## Finding the strain along [0001] under uniaxial stress at which PbTe (NiAs type) reaches a given refractive index at 193 nm

Here it is shown how the strain along [0001] under uniaxial stress can be found at which the refractive index at 193 nm of PbTe (NiAs type) equals 0.680 to within 0.003. Each run is a calculation with TASK in VASP. A different method, HSE06, had been used to relax the crystal structures before these calculations were made. Runs are restricted to a fixed set of settings, namely -2, -1, 0, +1 and +2 %.

The first run is made at 0 %, and a value of 0.694 is obtained. Since the value is too high and the right direction is not yet known, a second run is made at −2 %. This gives 0.759. The result is further from the target than before, which shows that the wrong direction was chosen. A run at +1 %, on the other side, gives 0.678. The required accuracy has been reached, and the search is finished with three runs. When the results of the runs are interpolated, a setting of about +0.87 % is found for exactly 0.680.

For reference, every run made so far is given below, in order.

```
strain (%),refractive index at 193 nm
0,0.694
-2,0.759
1,0.678
```